The question is which biaxial strain in the (001) plane brings the density of CoNiIrSi6 (I4mm) to 6.430 g/cm³, within 0.010 g/cm³. Each run uses PET-MAD-S 1.6 in UPET 0.3.1. Runs can be made at -3, -1.5, 0, +1.5 and +3 % and at no other settings.

The first run, at 0 %, gives 6.502 g/cm³. Because stretching a crystal usually lowers its density, a value that is too high points to +1.5 %. That setting gives 6.431 g/cm³. The result lies within tolerance, and the search is complete after two runs.